For Ba2PrSbO6 (Fm-3m), the question is which biaxial strain in the (110) plane gives a volume per atom of 15.757 Å³, to within 0.020 Å³. It is answered with PBEsol calculations in VASP. Only the following settings can be calculated: 0, +0.8, +1.6 and +2.4 %.

First run: 15.628 Å³ at 0 %. Current value: too low. As stretching a crystal usually gives it more volume, the search turns to +1.6 %, which returns 15.908 Å³. From the last two runs, a linear estimate places the target at roughly +0.74 %. The run at +0.8 %, the nearest setting, yields 15.769 Å³. That meets the target of 15.757 Å³ within the tolerance, and the search stops after three runs.